Here's the question. At what share of Cl replaced by Br does the mean nearest-neighbour distance of Cs2SnCl6 (Fm-3m) reach 2.889 Å, within 0.009 Å? We answer it with PBEsol calculations in VASP. Runs are possible at 0, 16.7, 50, 83.3 and 100 %. That's the full list.

First run: 16.7 %. Result: 2.743 Å. That's too low. One run doesn't tell us which way to go. So we try 50 % next. It gives 2.793 Å. Still short of the target. We go further, to 100 %. There it's 2.890 Å. That is inside the tolerance. We end the search after three runs. Interpolating between runs, exactly 2.889 Å would come at roughly 99.5 %.

This table collects the runs we just went through, in order.

```
share replaced (%)  mean nearest-neighbour distance (Å)
16.7                                              2.743
50                                                2.793
100                                               2.890
```